I tried to determine the share of As replaced by Sb at which AlGa3In2As6 (Cm) reaches a volume per atom of 24.439 Å³, allowing a deviation of 0.300 Å³. All runs were done with r2SCAN in VASP. The settings available to me were 0, 33.3, 50, 83.3 and 100 %, and no others.

The first calculation was at 50 %, and the result was 27.577 Å³. With the value too high and only one point so far, I needed a second run to see the trend. At 100 % I got 30.971 Å³. A linear estimate from the last two runs put the target at about 4 %. I could not use that value exactly, so I ran 0 % instead and obtained 24.550 Å³. The result is within the tolerance, which ended the search after three runs.